Biaxial strain in the (001) plane as a means of setting the volume per atom of Ba2SnPbO6 (P4/mmm)

The question addressed here is what biaxial strain in the (001) plane gives Ba2SnPbO6 (P4/mmm) a volume per atom of 15.102 Å³, allowing a deviation of 0.020 Å³. It is answered by calculations with r2SCAN in VASP. Results can be obtained at -1, -0.5, 0, +0.5 and +1 %, but not at intermediate or further settings.

At 0 %, the initial calculation yields 15.001 Å³.

The result up to this point is too low. Given that stretching a crystal usually gives it more volume, the setting +0.5 % is taken next, and it gives 15.110 Å³.

The tolerance is satisfied with this run, which concludes the search after two runs.